### Finding the biaxial strain in its plane that gives WS2 (single layer) the wanted effective electron mass

This entry searches for the biaxial strain in its plane at which the effective electron mass of WS2 (single layer) is 0.603 mₑ, allowing 0.020 mₑ. PBEsol calculations in GPAW supply the values. The setup allows runs at -1, 0, +0.5 and +1 %, with no settings in between or beyond these.

Starting at 0 %, the calculation gives 0.304 mₑ. The value is too low, but one point does not show the direction. I try +0.5 % next, which gives 0.295 mₑ.

That moved away from the target. Going the other way, to -1 %, gives 0.615 mₑ. This meets the target of 0.603 mₑ within the tolerance, which ends the search.